We have 11 crystals of space group P3m1 that contain oxygen. We look for one with a density of 6.017 g/cm³, within 0.200 g/cm³. Each candidate is calculated separately with SevenNet-l3i5+D3(BJ), using SevenNet 0.13.0. We start from the mean atomic mass, which is known for all candidates:

| candidate | mean atomic mass (u) |
|---|---|
| YScO3 | 36.4 |
| CaZrO3 | 35.9 |
| LaYO3 | 55.2 |
| HfSi3O8 | 32.6 |
| Ti3SiO8 | 25.0 |
| LuYO3 | 62.4 |
| BaSr4Ta2Nb2O15 | 53.1 |
| Zn3CdO4 | 46.6 |
| LaAgTeO | 97.6 |
| Si3SnO8 | 27.6 |
| LuAlO3 | 50.0 |

What do earlier results tell us? For crystals of space group P3m1 that contain oxygen, the density is mostly higher when the mean atomic mass is higher. We pick candidates with this in mind.

For LaAgTeO, the first candidate, we get 6.386 g/cm³. This is too high. So we pick a crystal with a lower mean atomic mass: LaYO3, with 55.2 u. It gives 6.125 g/cm³. This matches the target of 6.017 g/cm³, so this crystal is the answer.